**Screening estimated Vickers hardnesses of crystals that contain phosphorus**

This entry looks for an estimated Vickers hardness of 6.6 GPa, to within 0.2 GPa, among 14 crystals that contain phosphorus, calculating one candidate at a time with PBE in VASP. Previous calculations give these formation energies for the candidates.

| candidate | formation energy (eV/atom) |
|---|---|
| Al5GaAs3P3 (Pmm2) | -0.5196 |
| Al2GaInP4 (P-4m2) | -0.4636 |
| AlGaPN (P222_1) | -0.4754 |
| Al3P2N (I-4m2) | -0.6594 |
| Ga3InSbP3 (R3m) | -0.2434 |
| In4SbP3 (P-43m) | -0.1632 |
| AlGa3SbP3 (Amm2) | -0.3148 |
| Al3InSbAsP2 (Pmm2) | -0.3598 |
| In2AsP (P3m1) | -0.2233 |
| GaIn3SbP3 (R3m) | -0.1820 |
| Al3InSb2AsP (Pmm2) | -0.2554 |
| Al2B3PN4 (Imm2) | -0.7541 |
| GaIn2P3 (I-4m2) | -0.2733 |
| Al4As3P (Cm) | -0.5185 |

Among crystals that contain phosphorus, a higher formation energy has mostly gone with a lower estimated Vickers hardness in earlier results, so the choice is made with that in mind.

GaIn3SbP3 is calculated first and gives 4.4 GPa. The result lies below the target, so the search moves to a lower formation energy. Al3InSb2AsP, at -0.2554 eV/atom, gives 4.7 GPa. The two most recent results, joined by a straight line, point to a formation energy of roughly -0.7203 eV/atom. Al2B3PN4, with -0.7541 eV/atom, is the nearest remaining candidate, and its calculation gave 26.0 GPa. The linear estimate from the last two results is a formation energy of about -0.2999 eV/atom. Of the crystals left, AlGa3SbP3, at -0.3148 eV/atom, is nearest, and it gives 6.3 GPa. A linear estimate from the last two results places the target near a formation energy of -0.3215 eV/atom. The closest remaining candidate is Al3InSbAsP2 (-0.3598 eV/atom), which gives 5.4 GPa. Moving on, since the result for Al3InSbAsP2 went away from the target and does not fit the tendency. The formation energy does not settle everything. With the value too low, Al2GaInP4 comes next for its lower formation energy of -0.4636 eV/atom, and it gives 6.5 GPa. That matches the target within tolerance, and the search ends with this crystal.